Screening crystals that contain chlorine by their elastic constant C12

The target is an elastic constant C12 of 19.66 GPa, with a tolerance of 1.00 GPa. There are 8 crystals that contain chlorine to choose from. We calculate them one at a time, with rev-vdW-DF2 in Quantum ESPRESSO.

Before we start, let us look at what is known. Earlier calculations provide the mean nearest-neighbour distance of each candidate. The table lists them.

```
candidate	mean nearest-neighbour distance (Å)
HgCl (I4/mmm)	2.463
SnCl4 (P-43m)	2.322
AuCl (P4_2/ncm)	2.353
LaTeCl (P6_3mc)	3.017
CdCl2 (R-3m)	2.660
LiCl (I4/mmm)	2.473
HgCl2 (R-3m)	2.710
PCl3 (P6_3)	2.089
```

Earlier results for crystals that contain chlorine show a trend. Those with a larger mean nearest-neighbour distance mostly have a higher elastic constant C12. We use this to guide our choice.

We start with LaTeCl. The calculation gives 31.22 GPa. This result is too high. So we pick a crystal with a smaller mean nearest-neighbour distance. We choose HgCl2, whose mean nearest-neighbour distance is 2.710 Å. It gives 32.18 GPa. This step did not help. The result for HgCl2 went the wrong way. The mean nearest-neighbour distance is only a rough guide. So we keep searching. To bring the value down, a crystal with a smaller mean nearest-neighbour distance is taken: AuCl, at 2.353 Å. Its result is 19.63 GPa. Here we have found the crystal we were looking for. No more candidates need checking.